# Picking, from sulfur-doped crystals that contain nitrogen, a crystal with a chosen substitution energy

Using SevenNet and SevenNet-l3i5, the substitution energy of 9 sulfur-doped crystals that contain nitrogen is calculated candidate by candidate until one reaches −2.68 eV within 0.10 eV.

Before starting, we collect the distance to the site's neighbours of each candidate from earlier calculations in a table.

```
candidate   crystal structure                            defect  mean distance to neighbours (Å)
Si4GeSnN8                  Pm         S-doped, cell of 28 atoms                             2.22
Sc3InN4                  Fmmm         S-doped, cell of 32 atoms                             2.47
Y3Sc2Al2N7                R3m         S-doped, cell of 42 atoms                             2.52
HfIN                        –  S-doped, sheet, cell of 24 atoms                             3.27
In3As2N                  P3m1         S-doped, cell of 24 atoms                             2.76
Si2GeN4                  Imma         S-doped, cell of 28 atoms                             2.23
Ta2CN                  Cmc2_1         S-doped, cell of 32 atoms                             2.41
ZrN                 rock salt         S-doped, cell of 32 atoms                             2.46
MgGeN2                   R-3m         S-doped, cell of 28 atoms                             2.37
```

Since earlier results for sulfur-doped crystals that contain nitrogen show that a larger distance to the site's neighbours mostly comes with a lower substitution energy, the distance to the site's neighbours serves as a guide. A first calculation on S-doped MgGeN2 returns 1.49 eV. To bring the value down, S-doped In3As2N is calculated (distance to the site's neighbours 2.76 Å, larger): −2.61 eV. This is the crystal we were looking for, so the search ends.